### Target longitudinal speed of sound among crystals of two elements

We look among 11 crystals of two elements for a longitudinal speed of sound of 3.45 km/s within 0.20 km/s, calculating one candidate after another with PET-OMAD-S in UPET 0.3.1.

Known mean nearest-neighbour distances of the candidates, from earlier calculations:

| candidate | structure | mean nearest-neighbour distance (Å) |
|---|---|---|
| Si13C | R3 | 2.1900 |
| Mg3W2 | Fmmm | 2.7335 |
| SiGe7 | Pmn2_1 | 2.4256 |
| TiAl3 | Cmmm | 2.7269 |
| NiSb | NiAs type | 2.5668 |
| HfOs | CsCl type | 2.7922 |
| GeS | R3m | 2.5404 |
| SiSn | zinc blende | 2.5952 |
| CaHg | CsCl type | 3.2202 |
| AgTe3 | Im-3m | 3.0136 |
| Nb5Sn3 | I4/mcm | 2.7858 |

The choice is guided by earlier results for crystals of two elements: a larger mean nearest-neighbour distance mostly means a lower longitudinal speed of sound.

Si13C comes first and yields 8.51 km/s. To come down, the search turns to a larger mean nearest-neighbour distance: AgTe3 (mean nearest-neighbour distance 3.0136 Å) yields 3.39 km/s. The result meets 3.45 km/s within the tolerance, and this crystal is the one looked for.